**Finding the thickness of a film with (100) faces that gives BaAl4 (I4/mmm) a set mean nearest-neighbour distance**

Question: at which thickness of a film with (100) faces does the mean nearest-neighbour distance of BaAl4 (I4/mmm) reach 2.8343 Å, within 0.0010 Å? Answered with PBEsol calculations in GPAW. Only the settings 6.8, 9, 11.3 and 13.6 Å are open for runs.

At 11.3 Å the calculation gives 2.8323 Å.

This is too low, but one point gives no direction. Trying 6.8 Å, which gives 2.8508 Å.

The results at 6.8 Å and 11.3 Å lie on either side of the target. 9 Å lies between them and gives 2.8347 Å.

That is near enough to 2.8343 Å, so the search ends after three runs.